Searching crystals with the wurtzite structure for a given bulk modulus

The aim is to find, among 11 crystals with the wurtzite structure, a crystal with a bulk modulus of 32 GPa within 8 GPa. Candidates are calculated one after another with CHGNet 0.3.0 in the chgnet package. Below, the mean nearest-neighbour distance of each candidate is given as found in earlier calculations.

```
candidate	mean nearest-neighbour distance (Å)
AlP	2.3853
GaN	1.9646
WN	2.0408
ZnO	2.0032
AlSb	2.6903
ZnS	2.3616
GaAs	2.4720
CuCl	2.3246
AlAs	2.4803
BP	1.9642
InP	2.5788
```

Earlier results indicate that, for crystals with the wurtzite structure, the bulk modulus is mostly lower where the mean nearest-neighbour distance is larger. The choice of candidates follows this pattern.

The search begins with CuCl. Its bulk modulus is 58 GPa. To bring the value down, the search moves to a larger mean nearest-neighbour distance. With 2.3853 Å, AlP is chosen, and it gives 82 GPa. Against expectation, AlP gives a value further from the target, so the mean nearest-neighbour distance is only part of the picture. The search continues. To bring the value down, the search moves to a larger mean nearest-neighbour distance. With 2.5788 Å, InP is chosen, and it gives 40 GPa. That matches the target of 32 GPa, so this is the crystal that was sought.